Which strain along [100] under uniaxial stress gives TaAlRu2 (P4/mmm) a mean nearest-neighbour distance of 2.6497 Å, within 0.0007 Å? Runs with PET-OMAD-S in UPET 0.3.1 are carried out until this is settled. Each run must use one of the following settings: -1.5, -0.75, 0, +0.75 and +1.5 %.

We begin at 0 % and obtain 2.6435 Å. Because the current value is too low and stretching a crystal usually moves its atoms apart, the setting is moved accordingly. The run at +1.5 % gives 2.6501 Å. This result lies within the tolerance of the target, and the search ends here. If one interpolates between the runs, the value 2.6497 Å itself corresponds to a setting of about +1.409 %.